Among 15 aluminium-doped crystals, we want one with a substitution energy of 0.8 eV, accepting a deviation of up to 0.1 eV. The candidates are run one by one with PBE in the unnamed code.

Previous calculations supply the change in volume per atom of each candidate. They are summarised in the following table.

| candidate | crystal structure | defect | change in volume (%) |
|---|---|---|---|
| GaInAsN | I2_12_12_1 | Al-doped, cell of 32 atoms | −1.940 |
| ZrSi2Ge2SnN8 | Pm | Al-doped, cell of 42 atoms | 0.059 |
| SiO2 | P4_2/mnm | Al-doped, cell of 24 atoms | 1.727 |
| TiSiGe | F222 | Al-doped, cell of 36 atoms | 0.086 |
| Ge3SnC4 | Pm | Al-doped, cell of 32 atoms | 0.124 |
| Zn3Hg3Te2Se3S | P31m | Al-doped, cell of 36 atoms | 1.178 |
| In | hcp | Al-doped, cell of 36 atoms | −1.015 |
| InGaZnO4 | R3m | Al-doped, cell of 49 atoms | 0.044 |
| MgZnSe2 | R3m | Al-doped, cell of 28 atoms | 1.749 |
| NiPtIr2Si4 | Pm | Al-doped, cell of 32 atoms | 0.357 |
| Ge2SiN4 | Pm | Al-doped, cell of 42 atoms | 0.144 |
| Mn3Ni3AsP2 | P-6 | Al-doped, cell of 27 atoms | 0.798 |
| SnS2 | Fd-3m | Al-doped, cell of 24 atoms | −2.494 |
| Y2ZnPt | P4/mmm | Al-doped, cell of 32 atoms | 0.245 |
| Si4Ge5Sn | I-4m2 | Al-doped, cell of 30 atoms | 0.715 |

Within aluminium-doped crystals, earlier results link a larger change in volume per atom to a higher substitution energy in most cases. This relation shapes the choice of candidates.

We started with Al-doped SnS2, which gives −0.4 eV.

This falls short of the target. A candidate with a larger change in volume per atom is needed, and Al-doped In, with a change in volume per atom of −1.015 %, gives 0.5 eV.

The result is below the target, which points to a crystal with a larger change in volume per atom. Next is Al-doped InGaZnO4 (0.044 %), giving −3.2 eV.

For Al-doped InGaZnO4 the value went the wrong way, which shows that the change in volume per atom alone does not decide the outcome. Since the value is too low, we picked Al-doped SiO2, which has a larger change in volume per atom of 1.727 %. The result is 0.8 eV.

This crystal meets the target within the tolerance, so no further candidates were needed after four runs.